Screening crystals that contain ruthenium for a target Debye temperature

This search covers 12 crystals that contain ruthenium. The target Debye temperature is 592.2 K, within 10.0 K. Candidates are calculated one after the other with PET-OMat-S in UPET. The candidates and their mean nearest-neighbour distance, as known from earlier calculations, are as follows.

| candidate | structure | mean nearest-neighbour distance (Å) |
|---|---|---|
| RuOsP4 | P2_1/c | 2.293 |
| Cu3Ru | P4/mmm | 2.564 |
| CoPtRuSi6 | P3m1 | 2.365 |
| Ti3Ru2Mo | P4/mmm | 2.683 |
| NbRu6Mo | P4/mmm | 2.714 |
| Ru3OsP8 | C2/m | 2.291 |
| Pd2Ru2Si3Ge | Pm | 2.450 |
| Ru3Ge | Cu3Au type | 2.717 |
| MnNi5PtRu | Immm | 2.537 |
| Co3NiRu | R3m | 2.496 |
| Al3PtRu2 | Cmmm | 2.585 |
| CuAg2Ru | P3m1 | 2.685 |

Earlier data on crystals that contain ruthenium: mean nearest-neighbour distance and Debye temperature mostly move in opposite directions. So a larger mean nearest-neighbour distance points to a lower Debye temperature. This guides the selection.

First candidate: Cu3Ru. Its Debye temperature comes out at 338.2 K.

The last result is too low, so the search moves to a smaller mean nearest-neighbour distance. Ru3OsP8 (2.291 Å) gives 589.4 K.

It meets the target of 592.2 K within the tolerance. The search stops after two runs.